Here the question is which of 11 crystals of four elements reaches a formation energy of −2.20 eV/atom, within 0.08 eV/atom. We answer it by calculating one candidate after another with PBE+D3 in SIESTA.

Earlier calculations supply the mean nearest-neighbour distance for all candidates, and the table below lists them.

\begin{tabular}{lrr}
\hline
candidate & structure & mean nearest-neighbour distance (Å) \\
\hline
MgCd5Se4S2 & P3m1 & 2.573 \\
AlGa2InSb4 & P3m1 & 2.709 \\
MgZn2HgTe4 & P-4m2 & 2.688 \\
Li3AlGa2O6 & C2/m & 1.897 \\
InCuP2O6 & C2 & 1.707 \\
InAgTeS & I2\_12\_12\_1 & 2.600 \\
AlInP6O18 & P1 & 1.574 \\
ZnCdP2O6 & R3 & 1.700 \\
Cu2HgSiSe4 & I-4 & 2.407 \\
AlGa4SbAs4 & I-4m2 & 2.510 \\
Ba4SrCdO6 & Pmmm & 2.593 \\
\hline
\end{tabular}

Among crystals of four elements, a larger mean nearest-neighbour distance mostly goes with a higher formation energy, as earlier results show. The search uses this to pick candidates.

The search starts with MgCd5Se4S2, whose formation energy comes out at −0.77 eV/atom. The value lies above the target, and Li3AlGa2O6, with a smaller mean nearest-neighbour distance of 1.897 Å, comes next. The calculation yields −2.18 eV/atom. The search therefore ends with this crystal, after two runs.